**Finding a crystal with the required band gap among crystals of space group C2**

Task: among 11 crystals of space group C2, identify one whose band gap is 1.50 eV to within 0.10 eV. The band gap is obtained with PBE calculations in GPAW, one crystal at a time.

The candidates and their formation energies, as found in earlier calculations, are given in the table.

| candidate | formation energy (eV/atom) |
|---|---|
| ScTaGe2Pb2 | 0.002 |
| CsGeI2Br | −0.999 |
| Si2Se3S | −0.467 |
| TiSi2CO8 | −2.232 |
| Sn3TeSeS | −0.348 |
| Ge6Te3Se2S | −0.143 |
| Mg2Zn3CdO6 | −1.731 |
| CdHg5Te6 | −0.170 |
| Ti3Si3S2O2 | −1.023 |
| Zn2Ge2As3P | −0.180 |
| ZnCu4HgSi2Se8 | −0.336 |

In earlier results for crystals of space group C2, the formation energy and band gap mostly move in opposite directions, a higher formation energy going with a smaller band gap. This shapes the choice. The first candidate is TiSi2CO8. Its band gap comes out at 3.84 eV. Too high, so CsGeI2Br is tried next, with its higher formation energy of −0.999 eV/atom. Result: 1.50 eV. We have found the crystal matching 1.50 eV, after two runs.